**Crystals that contain zinc screened for a target maximum zone-centre phonon frequency without LO shift**

From a set of 14 crystals that contain zinc, a crystal with a maximum zone-centre phonon frequency without LO shift of 316 cm⁻¹ (tolerance 20 cm⁻¹) is sought. The calculations are carried out with PBE+D3(BJ) in VASP 6.6.1, for one candidate at a time.

The mean atomic mass of each candidate is already known and is listed below.

| candidate | mean atomic mass (u) |
|---|---|
| ZnSn2O3 (P4/nmm) | 58.47 |
| ZnCdTe2 (P3m1) | 108.25 |
| ZnHgSe2 (P3m1) | 105.98 |
| ZnS (rock salt) | 48.72 |
| MgZnH4O4 (C2/m) | 15.77 |
| ZnSnBr6 (R3) | 82.94 |
| MgZnI4 (P2/m) | 99.55 |
| ZnSnS2 (Cm) | 62.05 |
| ZnCl2 (P4_2/nmc) | 45.43 |
| Sc2Zn2S5 (P-3m1) | 42.33 |
| TiZnCl2O2 (Pmm2) | 36.02 |
| ZnS (zinc blende) | 48.72 |
| ZnPb3O4 (P4mm) | 93.87 |
| ZnGeBr6 (R3) | 77.18 |

Earlier results for crystals that contain zinc show that those with a higher mean atomic mass mostly have a lower maximum zone-centre phonon frequency without LO shift. This trend guides the choice of the next candidate. The first candidate is ZnGeBr6, whose maximum zone-centre phonon frequency without LO shift comes out as 234 cm⁻¹. With the value too low, ZnSnS2 is chosen next for its lower mean atomic mass of 62.05 u. The calculation returns 305 cm⁻¹. The deviation from the target is within the tolerance, which identifies this crystal as the one sought.